A volume per atom of 26.3 Å³, to within 0.7 Å³, is wanted from among 9 crystals of space group Pm-3n. The volume per atom is worked out in the unnamed code with PBEsol, one crystal at a time. The table lists the mean atomic mass of each candidate, which is already known.

```
candidate  mean atomic mass (u)
Be                         9.01
GaN                       41.87
Sb                       121.76
Mo                        95.95
Ru                       101.07
Ir                       192.22
BN                        12.41
AlN                       20.49
Te                       127.60
```

For crystals of space group Pm-3n, earlier results link a higher mean atomic mass with a larger volume per atom in most cases. That trend steers the choice of candidate.

The search starts with Mo, whose volume per atom comes out at 15.6 Å³.

Since the value is too low, Te is chosen for its higher mean atomic mass of 127.60 u. Its result is 27.4 Å³.

Joining the last two points with a straight line gives a mean atomic mass near 124.65 u. Sb, with 121.76 u, is nearest among the rest and gives 26.6 Å³.

The crystal matches the target of 26.3 Å³, so no further crystals need checking.